**Searching among crystals that contain lithium for a given shear modulus**

Which of 9 crystals that contain lithium has a shear modulus of 16.0 GPa, within 3.0 GPa? The shear modulus is calculated for one candidate at a time with PBEsol in the unnamed plane-wave code. The table below lists the volume per atom of every candidate, taken from earlier calculations.

| candidate | structure | volume per atom (Å³) |
|---|---|---|
| Li2ZnSiSe2S2 | C2 | 20.30 |
| Li2HgSiTe4 | I-42m | 29.64 |
| Li2NbSbO6 | R-3 | 10.50 |
| LiTa2Mo | Heusler | 15.89 |
| LiGd | CsCl type | 25.15 |
| KLiTa2O6 | Fm-3m | 12.40 |
| LiTa2AgO6 | R3 | 11.41 |
| LiMgBi | P4/nmm | 22.74 |
| NaLiAl2O4 | C2/m | 8.85 |

Earlier results for crystals that contain lithium show that those with a larger volume per atom mostly have a lower shear modulus. This guides the choice of the next candidate.

1. The first candidate is LiTa2Mo, with a shear modulus of 41.3 GPa.
2. That is too high, so a crystal with a larger volume per atom comes next: Li2ZnSiSe2S2, whose volume per atom is 20.30 Å³. It gives 18.9 GPa.

That matches the target of 16.0 GPa, and the search stops with this crystal.